The question addressed here is at which strain along [001] under uniaxial stress the mean nearest-neighbour distance of Nb2AsP3 (Cm) comes to 2.500 Å within 0.001 Å. Calculations with PBEsol in CP2K 2026.2 provide the answer. Runs can be carried out at -2.25, -1.5, -0.75 and 0 %, and at no other setting.

Starting at 0 %, the calculation returns 2.510 Å. The value obtained so far is too high. Since stretching a crystal usually moves its atoms apart, the next run uses −0.75 %, which gives 2.507 Å. By a linear estimate through the last two points, the target lies at about −2.50 %. The next run therefore uses −2.25 % and gives 2.500 Å. This value lies within the tolerance of the target, so the search stops here.

The runs are summarized below in the sequence in which they were made.

```
strain (%)  mean nearest-neighbour distance (Å)
0                                         2.510
−0.75                                     2.507
−2.25                                     2.500
```